Finding a match for a specified ionisation energy among sheets that contain tungsten

We searched among 12 sheets that contain tungsten for one with an ionisation energy of 5.957 eV, within 0.080 eV, calculating the ionisation energy with rev-vdW-DF2 in VASP 6.6.1 for one candidate at a time. Earlier calculations provide the mean nearest-neighbour distance for each candidate, and these values are collected in the following table.

```
candidate          form  mean nearest-neighbour distance (Å)
W2TeS3         2 layers                                2.464
WS3        single layer                                2.225
WMoBr4O4       2 layers                                2.056
WMoSe3S        2 layers                                2.476
WMoTeSe3       2 layers                                2.572
WO2        single layer                                2.051
WSeS       single layer                                2.455
WMoTe4         3 layers                                2.732
WS2            5 layers                                2.416
WMoSe4         2 layers                                2.541
W2MoS6     single layer                                2.412
WMoTe2Se2  single layer                                2.602
```

Since earlier results for sheets that contain tungsten show that a lower ionisation energy is mostly found where the mean nearest-neighbour distance is larger, the search was directed accordingly. The search started with WS2, whose ionisation energy comes out as 5.358 eV. This is below the target, so we turned to a crystal with a smaller mean nearest-neighbour distance, namely WS3 (2.225 Å), which gives 5.919 eV. This crystal is therefore the one sought, and the search ended after two runs.